This search looks among 14 crystals of space group I-4m2 for a mean nearest-neighbour distance of 1.95 Å within 0.03 Å. Candidates are taken one by one, and each is calculated with MACE-MPA-0 in MACE 0.3.16. The table gives the known mean atomic mass of every candidate.

```
candidate   mean atomic mass (u)
HfTiGe2O8                  41.63
SrVNiAs2                   69.42
FeCoB2                     34.10
ErCoCuB2                   62.27
Mn2NiSi                    49.16
Ge4TeSeS2                  70.15
ZnCdTeSe                   96.09
Al5SbAs2P2                 46.85
MnMoN                      54.97
TiCu2PbO4                  55.77
FePdB2                     45.97
LaNbSiGeO8                 38.38
GaIn2SbAs2                 95.16
Ca2LaTaN4                  57.01
```

The choice is guided by earlier results for crystals of space group I-4m2, in which a higher mean atomic mass mostly goes with a larger mean nearest-neighbour distance. The search begins with SrVNiAs2, for which the mean nearest-neighbour distance is 2.61 Å. Because the last result is too high, the next choice is FeCoB2, a crystal with a lower mean atomic mass (34.10 u). It gives 1.95 Å. This crystal therefore meets the target of 1.95 Å, and the search is complete.